Task: find the biaxial strain in the (0001) plane at which the volume per atom of Ge3N4 (P6_3/m) reached 12.701 Å³, within 0.030 Å³. Calculations were run with PBE in VASP. Only the settings 0, +1, +2 and +3 % were available for runs.

The series began at +2 %, with a result of 13.108 Å³.

Result too high. Because stretching a crystal usually gives it more volume, the search moved to 0 %, which returned 12.696 Å³. The result lay within the tolerance, so the search stopped there.